Effect of biaxial strain in the (001) plane on the mean nearest-neighbour distance of YGe3 (Cmcm)

The target is a mean nearest-neighbour distance of 2.598 Å for YGe3 (Cmcm), within 0.001 Å. To find the biaxial strain in the (001) plane that gives it, runs with PET-MAD-S 1.6 in UPET were made. For this search, the permitted settings are -3, -2, -1 and 0 % and no others.

The first run, at 0 %, gives 2.606 Å.

Because stretching a crystal usually moves its atoms apart, a value that is too high calls for a move toward -2 %. The run there gives 2.590 Å.

From a linear estimate through the last two runs, the target lies at about -1.0 %. The closest setting, -1 %, gives 2.598 Å.

The target of 2.598 Å is met within the tolerance, and no further runs are needed.